**Screening crystals that contain nitrogen for a given minimum direct gap**

This section searches 10 crystals that contain nitrogen for a minimum direct gap of 2.030 eV, with a tolerance of 0.050 eV. The minimum direct gap of each candidate is computed in turn with SIESTA at the PBE level. Structural relaxation had been carried out beforehand with PBEsol. The following table gives the known mean atomic mass of every candidate.

| candidate | mean atomic mass (u) |
|---|---|
| Zr2N2O (C2/m) | 45.3 |
| YAl2GaN4 (Pm) | 33.6 |
| YSc2In2N5 (Cm) | 47.8 |
| SiC2N4 (Pm) | 15.4 |
| Sc4AlInN6 (C2/m) | 33.8 |
| SrTaNO2 (Pmc2_1) | 62.9 |
| Zr3Si3N8 (P-6) | 33.6 |
| Sc2Ga5InN8 (P-42m) | 41.6 |
| YSc3GaN5 (Cm) | 36.4 |
| V3Ga3N8 (Pm) | 33.9 |

The choice was guided by earlier results for crystals that contain nitrogen, in which a higher mean atomic mass mostly comes with a smaller minimum direct gap. For the first candidate, Sc2Ga5InN8, the result is 2.188 eV. The value is above the target, and Zr2N2O, with a higher mean atomic mass of 45.3 u, is tried next. It gives 2.006 eV. This crystal is therefore the one that was looked for.